# The biaxial strain in the (100) plane that gives MgZn7O8 (Cm) a chosen density

At what biaxial strain in the (100) plane does MgZn7O8 (Cm) have a density of 5.453 g/cm³, within 0.007 g/cm³? Rigid-ion Morse runs in LAMMPS 22 Jul 2025 are used to find out. Runs are possible only at -1.6, -0.8, 0, +0.8 and +1.6 %.

A first calculation at -1.6 % returns 5.487 g/cm³.

So far the result is too high, and stretching a crystal usually lowers its density. That points to -0.8 %, which gives 5.453 g/cm³. This lies within the tolerance. Done in two runs.